Band gap across crystals of space group P-6m2 that contain bismuth: finding a crystal with a set value

Problem: which of 11 crystals of space group P-6m2 that contain bismuth has a band gap of 0.327 eV, within 0.050 eV? The band gap is calculated for one candidate at a time with PBEsol in Quantum ESPRESSO. Already available for each candidate is its mean atomic mass, as listed here.

```
candidate   mean atomic mass (u)
Ba6LiBiN2                  106.8
Li6BiN                      33.1
AlGaBi2O6                   61.1
GaInBi2O6                   69.8
GaInBi2S6                   79.5
In2Bi                      146.2
GaTlBi2O6                   78.8
GaInBi2Se6                 107.6
BaLiBi                     117.8
Sc2AlBiO6                   42.2
Ag2AuBi                    155.4
```

Among crystals of space group P-6m2 that contain bismuth, earlier results show that the band gap is mostly smaller where the mean atomic mass is higher. This rule guides the search.

To start, we take GaTlBi2O6, which gives 1.191 eV. To bring the value down, In2Bi is calculated (mean atomic mass 146.2 u, higher): 0.000 eV. Next, a linear estimate gives a mean atomic mass of about 127.7 u, and BaLiBi, with 117.8 u, is the closest candidate left. It gives 0.299 eV. Since this crystal meets the target, the search is complete after three runs.